The question addressed is which strain along [11-20] under uniaxial stress gives MgZnGe2O6 (R3) a volume per atom of 9.845 Å³ to within 0.006 Å³. The answer comes from a series of PBEsol calculations in GPAW. Runs are possible only at the following settings: -2.4, -1.6, -0.8 and 0 %.

At 0 %, the starting point, the result is 9.894 Å³. The value obtained so far is too high. Because stretching a crystal usually gives it more volume, the search moves to -1.6 %, which gives 9.833 Å³. Since the results at -1.6 % and 0 % bracket the target, the workflow continues at -0.8 %, which lies between them, and obtains 9.863 Å³. The settings -1.6 % and -0.8 % are neighbours among those available, and the target of 9.845 Å³ lies between their results, yet neither result falls within the tolerance. The closest is -1.6 %, with 9.833 Å³. A straight line between the two results reaches the target at about -1.28 %.